**ZnS (R3m): biaxial strain in the (0001) plane required for a target minimum direct gap**

At what biaxial strain in the (0001) plane does the minimum direct gap of ZnS (R3m) come to 2.442 eV, within 0.020 eV? This is settled by calculations with r2SCAN in VASP 6.6.1. Runs could be performed at 0, +1.5, +3 and +4.5 % and at no other settings.

A first calculation at 0 % gives 2.749 eV. The value from the first run, made at an extreme setting, exceeds the target. With the search thus confined to one side, +3 % follows and gives 2.431 eV. This lies within the tolerance, and the search ends after two runs.